This section looks for the pressure at which ZnGeO3 (R-3) has a lattice parameter a of 4.9543 Å. A deviation of 0.0010 Å is allowed. The calculations use PBEsol in Quantum ESPRESSO 7.5. We were limited to runs at 0, 1.5, 3 and 4.5 GPa.

I started at 3 GPa. This gives 4.9638 Å.

So far the result is too high. Since pressure usually shortens the lattice parameters, the next setting should be 4.5 GPa. The run with 4.5 GPa gives 4.9544 Å. The target of 4.9543 Å is met within the tolerance. The search took two runs.